We have 11 films with (001) faces that contain nickel, and we want to find one with a density of states near the Fermi level of 0.79 states/eV per atom, within 0.04 states/eV per atom. The density of states near the Fermi level is calculated with PBEsol in VASP, one candidate at a time.

The following table gives one value per candidate: its mean nearest-neighbour distance, as found in earlier calculations.

| candidate | crystal structure | film | mean nearest-neighbour distance (Å) |
|---|---|---|---|
| NiRuMo(001) | C2/m | 6.0 Å | 2.4604 |
| TiNi3Si4(001) | – | 11 Å, Ti at the surface | 2.2819 |
| NiCu4Ru2(001) | – | 8 Å, Ru at the surface | 2.4929 |
| HfNi3Si4(001) | – | 11 Å, Hf at the surface | 2.3235 |
| TaNi3(001) | Pmmn | 4.5 Å | 2.4457 |
| HfTiNi2(001) | – | 8 Å, Ti at the surface | 2.4473 |
| Ni3Bi4(001) | C2/m | 16.3 Å | 2.6093 |
| CoNiSiGe(001) | P2_1/m | 17.5 Å | 2.2800 |
| CoNi2Si3(001) | – | 8 Å, Co at the surface | 2.2428 |
| NaNiSe2(001) | C2/c | 7.3 Å | 2.3988 |
| Ni3Ru2(001) | – | 9 Å, Ru at the surface | 2.4487 |

Let us use what is already known about films with (001) faces that contain nickel. For these crystals, earlier results show that a larger mean nearest-neighbour distance mostly comes with a higher density of states near the Fermi level, and this helps us decide which candidate to try. First we take TiNi3Si4(001), for which the density of states near the Fermi level is 0.57 states/eV per atom. Too low. So the next pick has a larger mean nearest-neighbour distance. HfNi3Si4(001), with 2.3235 Å, gives 0.39 states/eV per atom. With HfNi3Si4(001), the value went the wrong way, even though the rule of thumb suggested otherwise. This shows that the mean nearest-neighbour distance alone does not decide the result. The search goes on. Since the value is too low, a crystal with a larger mean nearest-neighbour distance is chosen next. This is TaNi3(001), with 2.4457 Å, and it gives 0.79 states/eV per atom. Because this result is within the tolerance, this crystal is the one we were looking for.